The task is to find which of 10 crystals that contain bismuth has an effective hole mass of 1.2 mₑ, within 0.1 mₑ. We calculate the effective hole mass one candidate at a time with rVV10 in the unnamed plane-wave code.

We already know the minimum direct gap of each candidate from earlier calculations, listed here.

```
candidate   structure  minimum direct gap (eV)
InBiSe3           R3m                     0.74
InBiS3            R3m                     1.03
BiSbTeSe2         R3m                     0.30
BiBrO            Pnma                     2.75
SiBiTe3           R-3                     0.45
TaPb2BiO6        Pmm2                     1.53
Ba2TaBiO6        Pmm2                     2.28
BiSbS3           C2/m                     0.62
GeBiSbTe4        R-3m                     0.39
Y2Bi2Te3S3         Pm                     0.58
```

For crystals that contain bismuth, earlier results link a larger minimum direct gap to a larger effective hole mass in most cases, and the search follows this trend.

First, BiSbTeSe2 yields 0.2 mₑ. The value undershoots, so we select Ba2TaBiO6, whose minimum direct gap of 2.28 eV is larger. This gives 1.1 mₑ. This crystal fits the target of 1.2 mₑ, and the search stops here.